**Biaxial strain in the (0001) plane required for a chosen mean nearest-neighbour distance in AlGa2N3 (P3m1)**

The aim is to find the biaxial strain in the (0001) plane at which AlGa2N3 (P3m1) has a mean nearest-neighbour distance of 1.9320 Å to within 0.0009 Å, using PBEsol in Quantum ESPRESSO. Only 0, +1, +2 and +3 % can be used as settings for the runs.

At 0 % the result is 1.9188 Å. The current value is too low. As stretching a crystal usually moves its atoms apart, +2 % is the sensible next step, and it gives 1.9326 Å. That falls within the tolerance, which ends the search after two runs. By interpolation, the value 1.9320 Å itself lies at about +1.91 %.